A target effective hole mass among crystals that contain bromine

The search covers 8 crystals that contain bromine, looking for an effective hole mass of 1.02 mₑ give or take 0.05 mₑ. Each candidate is calculated in turn, with LDA in CP2K. Relaxation of the structures was done first, with PBEsol.

Each candidate has a known band gap from earlier calculations. They are as follows.

| candidate | structure | band gap (eV) |
|---|---|---|
| CsGeBr3 | R3m | 0.57 |
| Zn4Cd2Hg2P4BrCl3 | Fmm2 | 1.18 |
| K2BrClO6 | R3m | 4.20 |
| CdHBrO | P6_3mc | 1.37 |
| Cs2Sn2Br3Cl3 | P4mm | 0.74 |
| CaH12Br2O6 | P321 | 4.35 |
| Zn4Cd2Hg2P4Br3Cl | Fmm2 | 1.18 |
| Cu2BrCl | Pmc2_1 | 0.41 |

Among crystals that contain bromine, a larger band gap has mostly gone with a larger effective hole mass in earlier results. The search uses this as a guide, within crystals that contain bromine.

The search starts with Cs2Sn2Br3Cl3, whose effective hole mass comes out at 0.15 mₑ. Since the value is too low, CdHBrO is chosen for its larger band gap of 1.37 eV. Its result is 1.03 mₑ. That result meets the target of 1.02 mₑ, and the search stops after two runs.